Using PBEsol in VASP 6.6.1, we looked for the pressure at which the lattice parameter c of MgZn2O3 (P6_3mc) equals 15.372 Å to within 0.030 Å. Only the settings 0, 3, 6 and 12 GPa are available for runs, so the search is limited to these.

At 6 GPa, the first calculation yields 15.248 Å. Our current value is too low. Physics points the way here: pressure usually shortens the lattice parameters. Following that, we moved to 3 GPa and obtained 15.373 Å. That is close enough to the target of 15.372 Å, and no further runs are needed. If we interpolate between the runs, the value would be exactly 15.372 Å at roughly 3.02 GPa.